The task was to identify which of 9 films with (11-20) faces that contain selenium has an ionisation energy of 6.104 eV within 0.050 eV. The ionisation energy was computed successively for individual candidates with PBEsol in GPAW 26.7.0. Prior to these calculations, the geometries were relaxed with PBE.

The following table gives the band gap of the candidates, taken from earlier calculations.

| candidate | crystal structure | film | band gap (eV) |
|---|---|---|---|
| MgCdSe2(11-20) | P3m1 | 8.6 Å | 2.0 |
| Zn3TeSeS(11-20) | P3m1 | 4.1 Å | 2.7 |
| GeSnTeSe(11-20) | R3m | 8.5 Å | 0.7 |
| Cd3SeS2(11-20) | P3m1 | 6.4 Å | 1.7 |
| ZnCdHgSe3(11-20) | P3m1 | 8.6 Å | 1.1 |
| Cd2SeS(11-20) | R-3m | 4.0 Å | 1.1 |
| Zn3Se2S(11-20) | P3m1 | 4.0 Å | 2.8 |
| GeSn2Te2Se(11-20) | P3m1 | 6.5 Å | 0.6 |
| Pb2SeS(11-20) | R-3m | 4.3 Å | 1.6 |

Among films with (11-20) faces that contain selenium, a larger band gap has mostly been found together with a higher ionisation energy in earlier results, and the selection of candidates was guided accordingly.

The calculation for Cd2SeS(11-20), taken first, gives 5.404 eV.

With the value below the target, the search moved to MgCdSe2(11-20), a crystal with a larger band gap (2.0 eV), which gives 6.108 eV.

As this value matches the target within the tolerance, the search ends with this crystal, after two runs in total.